The maximum gap near the Fermi level across phosphorus-doped crystals that contain carbon and how to hit a target

This section looks for a crystal among 9 phosphorus-doped crystals that contain carbon whose maximum gap near the Fermi level is 1.0 eV, give or take 0.1 eV. Candidates are calculated one by one with PBEsol in Quantum ESPRESSO. Earlier calculations give the distance to the site's neighbours of each candidate, as listed below.

```
candidate	crystal structure	defect	mean distance to neighbours (Å)
SiC	P6_3mc	P-doped, cell of 32 atoms	2.1662
BeSiCO	Pmm2	P-doped, cell of 32 atoms	2.0763
Si4SnC5	Cm	P-doped, cell of 30 atoms	2.1658
ZrSiC2	R3m	P-doped, cell of 28 atoms	2.3300
GeC	zinc blende	P-doped, cell of 32 atoms	1.8322
NaAlH2CO5	Imma	P-doped, cell of 40 atoms	1.7364
NbInC2	P6_3mc	P-doped, cell of 32 atoms	2.4251
SiSnC2	P3m1	P-doped, cell of 32 atoms	1.9159
C	P6_3/mmc	P-doped, cell of 48 atoms	1.7116
```

Among phosphorus-doped crystals that contain carbon, earlier results indicate that the distance to the site's neighbours and the maximum gap near the Fermi level tend to move in opposite directions. This is used to guide the choice.

First up is P-doped NaAlH2CO5, which gives 2.5 eV. That is too high, so we turn to a crystal with a larger distance to the site's neighbours: P-doped SiC, whose distance to the site's neighbours is 2.1662 Å. It gives 1.0 eV. This is the crystal we were looking for, so the search stops here.